Finding the thickness of a film with (100) faces that gives Hf2Mo2CN (Cmmm) the wanted work function

For Hf2Mo2CN (Cmmm), I'm looking for the thickness of a film with (100) faces that gives a work function of 3.747 eV ± 0.007 eV, using PBEsol in VASP 6.6.1. The runs are limited to the following settings: 3.5, 7, 10.4 and 13.9 Å.

First run at 7 Å: 3.773 eV.
That's too high, and one run doesn't show which way to go, so the next is at 10.4 Å. It gives 3.746 eV.
Good enough. The search ends here, after two runs in total.